Here is how I searched 12 crystals that contain arsenic for a band gap of 4.63 eV, within 0.08 eV. The runs used PBE0 in the unnamed plane-wave code, one candidate at a time. I didn't relax the structures with the method used here. They had been relaxed with r2SCAN beforehand. These are the known mean atomic masses of the candidates:

| candidate | structure | mean atomic mass (u) |
|---|---|---|
| GaInBiAs | R3m | 117.11 |
| In5AsP3N | Imm2 | 75.60 |
| Al2AsN | Cm | 35.72 |
| GaInAs2 | P3m1 | 83.60 |
| Ga5AsP3N | Imm2 | 53.05 |
| FeAs2 | Pnnm | 68.56 |
| Zn2SiGeAs4 | I-4 | 66.40 |
| Al6As5N | P31m | 45.88 |
| AlAs | wurtzite | 50.95 |
| Ga2In3As5 | Imm2 | 85.85 |
| Al6AsN5 | P31m | 25.57 |
| In3AsP2 | Imm2 | 80.22 |

For crystals that contain arsenic, earlier results show a clear trend. A higher mean atomic mass usually means a smaller band gap. So I picked candidates with that in mind. GaInAs2 came first, with a result of 1.06 eV. The result was below the target. So I went to a lower mean atomic mass and chose Al6AsN5 (25.57 u). That gave 4.67 eV. That matches 4.63 eV within the tolerance. This is the one. It took two runs.